I search 13 crystals that contain selenium for a band gap of 0.177 eV, allowing 0.030 eV. One candidate at a time, I compute the band gap with PBE+D3(BJ) in GPAW with local orbitals. The mean atomic mass of each candidate is already known and listed below.

| candidate | structure | mean atomic mass (u) |
|---|---|---|
| BiSbTeSeS | R3m | 113.87 |
| GaIn3Se2S2 | P3m1 | 79.53 |
| GaInTeSe | P3m1 | 97.78 |
| Se2S | C2 | 63.33 |
| InSe | P-6m2 | 96.90 |
| Bi4TeSe5 | C2/m | 135.84 |
| Ga3InSe4 | P1 | 79.98 |
| SiSeS | P3m1 | 46.37 |
| InSb3Te4Se2 | Pm | 114.84 |
| BiSb3Te2Se4 | Pm | 114.53 |
| AlGaIn2Se6 | Cm | 80.02 |
| Bi2TeSe | P3m1 | 156.13 |
| Ga3Te2Se | Cm | 90.56 |

In earlier results for crystals that contain selenium, the band gap is mostly smaller when the mean atomic mass is higher. This tells me which candidate to try.

I begin with InSe and get a band gap of 0.301 eV. The value is too high, so the next candidate is BiSbTeSeS, with a higher mean atomic mass of 113.87 u. It yields 0.730 eV. With BiSbTeSeS I went further from the target, contrary to the rule of thumb. The mean atomic mass alone does not decide the matter, and I go on. To bring the value down I need a higher mean atomic mass, so I calculate Bi2TeSe (156.13 u) and find 0.176 eV. This crystal meets the requirement, and the search ends.